The task is to determine the pressure that brings the change in volume per atom of CuAuPd2Sn2 (P-3m1) to −6.489 %, allowing a deviation of 0.200 %. Each run is an r2SCAN calculation in the unnamed code. Consider only 2.5, 5, 7.5 and 10 GPa, since runs at any other setting are not possible here.

At 5 GPa, the calculation yields −3.502 %.

Too high. To learn which way to move, a second run follows at 2.5 GPa, giving −1.851 %.

From the last two runs, a linear estimate gives 9.5 GPa. The run at the nearest setting, 10 GPa, yields −6.368 %.

This lies within the tolerance, and the search ends.